We're searching for the biaxial strain in the (001) plane that gives Al2NiRu (P4/mmm) a density of 6.984 g/cm³, plus or minus 0.030 g/cm³, by running PBE in SIESTA at several settings. The set of possible runs is limited to -3, -1.5, 0, +1.5 and +3 %.

At 0 %, the first calculation comes out at 6.854 g/cm³.

The current value is too low. It is known that stretching a crystal usually lowers its density. Following that, the next setting is −1.5 %, with a result of 6.982 g/cm³.

So the answer is −1.5 %, where the result is 6.982 g/cm³. It took two runs to get there.